# Screening crystals of space group R-3m for a target net spin moment per atom

The task is to find, among 13 crystals of space group R-3m, a crystal with a net spin moment per atom of 0.37 μB, within 0.07 μB. Candidates are calculated one at a time with r2SCAN in the unnamed plane-wave code. Previously calculated values of mean nearest-neighbour distance are as follows.

| candidate | mean nearest-neighbour distance (Å) |
|---|---|
| MnPdO2 | 1.9944 |
| BaReF6 | 2.0637 |
| Mn4GeTe5 | 2.9368 |
| SrReF6 | 2.0442 |
| Ta4Fe2IrOs | 2.7018 |
| NaCrS2 | 2.5346 |
| YFe3 | 2.6018 |
| NiAgO2 | 1.9824 |
| Gd2C | 2.4973 |
| ZrFe6Ge4 | 2.5181 |
| Ni | 2.4563 |
| Al2CoB6 | 1.9301 |
| AlGaFe3 | 2.5001 |

Among crystals of space group R-3m, those with a larger mean nearest-neighbour distance have mostly had a larger net spin moment per atom in earlier results, and the search uses this as a guide.

1. The first candidate is Ta4Fe2IrOs, with a calculated net spin moment per atom of 0.51 μB.
2. Since the value exceeds the target, a crystal with a smaller mean nearest-neighbour distance is chosen next. This is YFe3, at 2.6018 Å, which gives 1.64 μB.
3. Against the rule of thumb, YFe3 moved the result away from the target. The mean nearest-neighbour distance is therefore not the only factor, and the search goes on. Since the value exceeds the target, a crystal with a smaller mean nearest-neighbour distance is chosen next. This is Ni, at 2.4563 Å, which gives 0.71 μB.
4. The result is too high. The next candidate, BaReF6, has a smaller mean nearest-neighbour distance (2.0637 Å) and gives 0.38 μB.

The result agrees with the target of 0.37 μB within the tolerance. The search ends with this crystal.